### Density of LaY (WC type) as a function of pressure

The pressure required for LaY (WC type) to have a density of 6.6 g/cm³, within a tolerance of 0.1 g/cm³, is found through a series of LDA calculations in GPAW. Calculations are available only at the settings 0, 2, 4 and 8 GPa.

A first calculation at 0 GPa yields 6.0 g/cm³.

It is known that pressure raises the density. As the result so far is too low, the search moves to 4 GPa, where the value is 6.6 g/cm³. This is within the tolerance, and the search ends after two runs.